A target mean nearest-neighbour distance among crystals of two elements

This part records a search among 11 crystals of two elements for a mean nearest-neighbour distance of 1.90 Å, within 0.04 Å. Each candidate was calculated on its own with LDA in CP2K 2026.2.

I already had the mean atomic mass of each candidate. The list follows.

```
candidate    structure  mean atomic mass (u)
Si3C            Pmn2_1                  24.1
Ca2As           I4/mmm                  51.7
SnTe          P6_3/mmc                 123.2
V3Sn          P6_3/mmc                  67.9
GaAs          wurtzite                  72.3
GeC               P3m1                  42.3
Si3Sb4          P6_3/m                  81.6
Si5Pb             P3m1                  57.9
BSb        zinc blende                  66.3
CdAg         CsCl type                 110.1
Ge5C             I-4m2                  62.5
```

I chose candidates using a trend from earlier results for crystals of two elements. Within this group, a higher mean atomic mass is mostly accompanied by a larger mean nearest-neighbour distance.

First I calculated V3Sn and got 2.55 Å.

Too high. I picked Si3C next, with a lower mean atomic mass of 24.1 u, and obtained 1.91 Å.

With this result within the tolerance, the search is over after two runs, and this is the crystal I was after.